# Searching among crystals that contain selenium for a chosen band gap

We look for a crystal with a band gap of 0.690 eV, within 0.090 eV, among 17 crystals that contain selenium. Each candidate is calculated separately with r2SCAN, using GPAW. Earlier calculations provide the formation energy for every candidate. These values are collected in the following table.

```json
[
  {"candidate": "Pb4TeSe2S", "structure": "I4/mmm", "formation energy (eV/atom)": -0.60},
  {"candidate": "NaLi3TiSe4", "structure": "P-43m", "formation energy (eV/atom)": -1.37},
  {"candidate": "Te3Se", "structure": "Im-3m", "formation energy (eV/atom)": 0.13},
  {"candidate": "Ge4TeSe2S", "structure": "P4/mmm", "formation energy (eV/atom)": -0.08},
  {"candidate": "HfTiSe4", "structure": "Cmmm", "formation energy (eV/atom)": -1.27},
  {"candidate": "Cd6Te5Se", "structure": "Cmmm", "formation energy (eV/atom)": -0.42},
  {"candidate": "Mg2AlAgSe4", "structure": "I-42m", "formation energy (eV/atom)": -1.11},
  {"candidate": "Pb2SeS", "structure": "C2/m", "formation energy (eV/atom)": -0.67},
  {"candidate": "AlCuSe2", "structure": "Pmn2_1", "formation energy (eV/atom)": -0.67},
  {"candidate": "Cd6Te3SeS2", "structure": "Cm", "formation energy (eV/atom)": -0.66},
  {"candidate": "CdPbSe2", "structure": "P6_3mc", "formation energy (eV/atom)": -0.63},
  {"candidate": "Zn3HgSe4", "structure": "Cm", "formation energy (eV/atom)": -0.68},
  {"candidate": "TaCu3Se3S", "structure": "R3m", "formation energy (eV/atom)": -0.64},
  {"candidate": "Sn2SeS", "structure": "P4/mmm", "formation energy (eV/atom)": -0.39},
  {"candidate": "SnSe", "structure": "CsCl type", "formation energy (eV/atom)": -0.10},
  {"candidate": "VCu3Se4", "structure": "I-43m", "formation energy (eV/atom)": -0.07},
  {"candidate": "Cd5Te3Se2", "structure": "Cm", "formation energy (eV/atom)": -0.63}
]
```

Previous work on crystals that contain selenium indicates that a higher formation energy usually accompanies a smaller band gap. This relation helps decide which candidate to try next. The first candidate is Zn3HgSe4, and its band gap comes out as 1.016 eV. The result lies above the target, so the next choice is Pb4TeSe2S, with a higher formation energy of -0.60 eV/atom. This gives 0.420 eV. The result lies below the target, so the next choice is Pb2SeS, with a lower formation energy of -0.67 eV/atom. This gives 0.642 eV. This is the crystal the search was looking for, so no further candidates need to be checked.